r2SCAN+D3(BJ)-ATM calculations with the unnamed plane-wave code locate the strain along [0001] under uniaxial stress giving YCuO2 (P6_3/mmc) a volume per atom of 15.231 Å³ (tolerance 0.007 Å³). Calculations are available only at -1.6, -0.8, 0, +0.8 and +1.6 %.

A first calculation at -0.8 % yields 15.165 Å³. The current value is too low, and stretching a crystal usually gives it more volume. The search therefore moves to 0 %, with 15.198 Å³. From a straight line through the last two points, the target lies near +0.80 %. The run at +0.8 %, closest to it, yields 15.233 Å³. The result lies within tolerance, so the search stops after three runs.